We want to find the biaxial strain in the (10-10) plane at which the strain normal to the plane of BaTiO3 (R3m) comes to 0.7 %, to within 0.1 %, and use PBE calculations in VASP for this purpose. The calculations can only be run at the following settings: -1.6, -0.8, +0.8 and +1.6 %.

A first calculation at -1.6 % yields 1.5 %. Our current result is too high. We know from physics that a crystal that is stretched in a plane usually gets thinner across it. This points to -0.8 % as the next setting, and the calculation gives 0.7 %. This is within the tolerance of the target, so the search ends here.